Which of 14 crystals of space group P3m1 that contain antimony had a minimum direct gap of 0.708 eV, within 0.040 eV? To find out, we calculated the minimum direct gap of one candidate at a time, using HSE06 in VASP 6.6.1. The structures used here came from an earlier relaxation with PBE.

The table below lists the mean atomic mass of each candidate, which was already known before the search.

| candidate | mean atomic mass (u) |
|---|---|
| GaIn2Sb2As | 102.97 |
| AlBSbAs | 58.62 |
| AlGaInSb3 | 96.13 |
| Al4Sb3As | 68.52 |
| Al2GaSb3 | 81.49 |
| Al3Ga3SbP5 | 47.23 |
| GaIn2SbAs2 | 95.16 |
| Ga3SbAsP | 72.80 |
| Al2SbAs | 62.66 |
| Ga3SbP2 | 65.48 |
| AlInSbP | 73.63 |
| Al3Sb2As | 66.56 |
| GaAlSb2 | 85.06 |
| GaSbN2 | 54.87 |

We used a trend seen in earlier results for crystals of space group P3m1 that contain antimony: those with a higher mean atomic mass mostly had a smaller minimum direct gap. This guided which candidate we picked.

As the first candidate we took AlGaInSb3. The result was 0.365 eV. This was too low, so next we chose a crystal with a lower mean atomic mass: GaAlSb2, whose mean atomic mass is 85.06 u. It gave 0.721 eV. Its result fell within the tolerance of the target, and we ended the search after two runs.